**Selection from crystals of space group Pm by band gap**

The task is to find, among 12 crystals of space group Pm, a crystal with a band gap of 1.24 eV, within 0.10 eV. Candidates are calculated one at a time with HSE06@PBE in GPAW. The geometries used here had been relaxed with PBEsol. The mean atomic mass of each candidate is already known and is listed below.

| candidate | mean atomic mass (u) |
|---|---|
| Al4SeS3 | 35.38 |
| Al5Ga2InAs6P2 | 56.29 |
| AlGa3SbAs2P | 67.34 |
| MgZn7Te8 | 93.92 |
| Si7Ge9 | 53.14 |
| Mg3Zn5O8 | 32.99 |
| HfSi3GeSnN8 | 40.44 |
| AlGa2InAs3P | 67.12 |
| Mg3Al2Si3N8 | 20.20 |
| HfSi2SnO8 | 40.11 |
| Cs5RbAu2Ge8 | 107.81 |
| Ga4As2BrCl | 68.01 |

As a guide, earlier data on crystals of space group Pm show that the band gap is mostly smaller for those whose mean atomic mass is higher.

The search starts with HfSi2SnO8, which gives 4.28 eV.

The value lies above the target, so MgZn7Te8, whose mean atomic mass is higher at 93.92 u, is calculated next. It gives 2.22 eV.

With the result too high, the search turns to a higher mean atomic mass. Cs5RbAu2Ge8, with 107.81 u, gives 1.30 eV.

The result agrees with the target of 1.24 eV within the tolerance. The search ends with this crystal.